This section searches 13 crystals that contain antimony for one whose formation energy is -0.786 eV/atom, within 0.070 eV/atom. Each candidate is calculated separately with SevenNet-0+D3(BJ) in SevenNet.

The mean nearest-neighbour distance of each candidate, known from earlier calculations, is listed in the following table.

\begin{tabular}{lr}
\hline
candidate & mean nearest-neighbour distance (Å) \\
\hline
Sb2SeSI2 (Pmc2\_1) & 2.771 \\
Ga2SbAs (Pmm2) & 2.527 \\
Sb2Te2S (R3m) & 2.900 \\
NaSbO3 (R-3) & 2.063 \\
Al3SbAs2 (P3m1) & 2.490 \\
ScBi2SbTe4Se2 (Pm) & 2.888 \\
In5Sb4As (Imm2) & 2.762 \\
SbI3Cl7F (P1) & 2.361 \\
Sb2S3 (Pnma) & 2.584 \\
SbI3F8 (P-1) & 2.009 \\
Sb2Te3 (Pnma) & 2.937 \\
LaScSb2O6 (R3m) & 2.041 \\
Ca4SbAsO (I4mm) & 2.592 \\
\hline
\end{tabular}

Earlier results for crystals that contain antimony show that a larger mean nearest-neighbour distance mostly goes with a higher formation energy. This tendency guided the choice of candidates. The first calculation, for LaScSb2O6, yields a formation energy of -2.415 eV/atom. Since the result is too low, In5Sb4As is chosen next for its larger mean nearest-neighbour distance of 2.762 Å. Its calculated value is -0.057 eV/atom. The straight line through the two latest results indicates a mean nearest-neighbour distance of about 2.539 Å. Among those left, Ga2SbAs, at 2.527 Å, is nearest. It yields -0.184 eV/atom. This result is too high, so a crystal with a smaller mean nearest-neighbour distance is taken next: SbI3Cl7F, with 2.361 Å. It gives -0.829 eV/atom. This crystal is therefore the one sought.